# Target minimum optical phonon frequency within crystals of space group I-4m2 that contain phosphorus

Target: a minimum optical phonon frequency of 61 cm⁻¹, within 2 cm⁻¹, among 9 crystals of space group I-4m2 that contain phosphorus. Candidates are run one by one with PET-OMat-S in UPET 0.3.1. Candidates and their bulk modulus, known from earlier calculations:

| candidate | bulk modulus (GPa) |
|---|---|
| AlB2Sb2P | 85 |
| AlGa2SbP2 | 64 |
| SrGaCuP2 | 61 |
| CaZnNiP2 | 72 |
| Ga2InSbP2 | 56 |
| GaB2PN2 | 192 |
| Al3AsP2 | 77 |
| Ga5SbAs2P2 | 60 |
| CeFeIrP2 | 99 |

The choice is guided by earlier results for crystals of space group I-4m2 that contain phosphorus: where the bulk modulus is higher, the minimum optical phonon frequency is mostly higher as well. First: SrGaCuP2, with a minimum optical phonon frequency of 75 cm⁻¹. The result exceeds the target, so the search moves to a lower bulk modulus: Ga2InSbP2 (56 GPa) yields 61 cm⁻¹. The match to 61 cm⁻¹ identifies this crystal as the one sought. Two runs were made in all.